# Searching crystals that contain silver for a target formation energy

Which of 9 crystals that contain silver has a formation energy of -0.2692 eV/atom, within 0.0500 eV/atom? We calculate formation energy for one candidate at a time, at the PBE level with GPAW 26.7.0.

Previously calculated values of the volume per atom for all candidates are collected in the table that follows.

| candidate | structure | volume per atom (Å³) |
|---|---|---|
| LiAgCl2 | R-3m | 19.741 |
| Ag2AuSn | Heusler | 19.701 |
| ScAg | CsCl type | 20.263 |
| Na3Ag3Au2Se4 | Cm | 26.989 |
| CuAgPtSn | F-43m | 16.809 |
| NaAgSn | P6_3/mmc | 22.951 |
| KLi4Ag3S4 | P-43m | 19.835 |
| CoCu2Ag | P4/mmm | 13.275 |
| NaAgCl2 | P4/mmm | 22.395 |

Guided by earlier results for crystals that contain silver, in which a larger volume per atom mostly accompanies a lower formation energy, the search picks candidates accordingly. The calculation for NaAgCl2 comes first and returns -1.1554 eV/atom. Since the value is too low, CuAgPtSn is tried next, having a smaller volume per atom of 16.809 Å³. It yields -0.1111 eV/atom. A larger volume per atom is needed, and Ag2AuSn (19.701 Å³) is calculated next, returning 0.0041 eV/atom. The result for Ag2AuSn moved away from the target, against the rule of thumb, so volume per atom is not the only factor. The search continues. Since the value is too high, ScAg is tried next, having a larger volume per atom of 20.263 Å³. It yields -0.2949 eV/atom. This identifies the crystal sought, which concludes the search.